Finding the pressure that gives BaSrRu2O6 (Imm2) the wanted density

The task is to determine the pressure that brings the density of BaSrRu2O6 (Imm2) to 7.04 g/cm³ ± 0.03 g/cm³, by calculations with MACE-MPA-0 in MACE. No setting other than 0, 5, 10 and 20 GPa is available for a run.

The search begins at 0 GPa, which gives 6.68 g/cm³. The current result is too low, and pressure raises the density. This points to 10 GPa as the next setting. The run there gives 7.04 g/cm³. At 10 GPa, with 7.04 g/cm³, the target of 7.04 g/cm³ is met after two runs.